A search was undertaken among 8 crystals of space group P3m1 for a band gap of 0.41 eV, within 0.02 eV. Candidates are treated individually, with PBEsol in GPAW. The structures used here were relaxed beforehand with r2SCAN+D3(BJ). The mean atomic mass of each candidate is already known and is listed in the following table.

| candidate | mean atomic mass (u) |
|---|---|
| Ga3In5S8 | 65 |
| Ga3In5Se8 | 88 |
| TiWTe2S2 | 92 |
| Hf3Ta2Te2Se8 | 119 |
| Ga3In5Te8 | 113 |
| Ga2In2Se3S | 80 |
| TaPt2Se4S2 | 106 |
| ReMoTe2Se2 | 116 |

Earlier results for crystals of space group P3m1 show that those with a higher mean atomic mass mostly have a smaller band gap, and this guides the choice of candidates.

The search started from TiWTe2S2, for which the calculated band gap is 0.00 eV. The result lies below the target. Accordingly, Ga3In5S8 was selected, whose mean atomic mass of 65 u is lower. Its calculation yielded 0.85 eV. A linear estimate from the last two results suggests a mean atomic mass of roughly 79 u. The closest remaining candidate is Ga2In2Se3S, with 80 u, whose calculation yielded 0.59 eV. From a linear estimate through the last two points, a mean atomic mass of about 90 u is expected to meet the target. Ga3In5Se8, with 88 u, lies closest, and it gave 0.40 eV. This crystal is therefore the one sought, and the search is concluded after four runs.